The question is at which strain along [010] under uniaxial stress the volume per atom of TaNbAl2O8 (Cm) reaches 11.62 Å³, within 0.01 Å³. We answer it with PBEsol calculations in Quantum ESPRESSO 7.5. Keep in mind that the calculations are available at -4.5, -3, -1.5 and 0 % and at no other settings.

Run 1 is at 0 % and yields 11.78 Å³.

The current value is too high, and stretching a crystal usually gives it more volume. This points to -3 % as the next setting. The run gives 11.62 Å³. This falls inside the tolerance, so no further runs are needed. In total the search took two runs.